The target is a uniaxial stress of -4.24 GPa for Li2CuW2O8 (P-1), with a tolerance of 0.40 GPa. The setting varied is strain along [100] under uniaxial stress, and each point is calculated with PET-OMat-S in UPET. The accessible settings are limited to -3, -1.5, +1.5 and +3 %.

A first calculation at -1.5 % returns -2.04 GPa.

Because more stretching needs more tensile stress, a value that is too high points to -3 % as the next setting. That run gives -4.15 GPa.

This meets the target within the tolerance, which ends the search.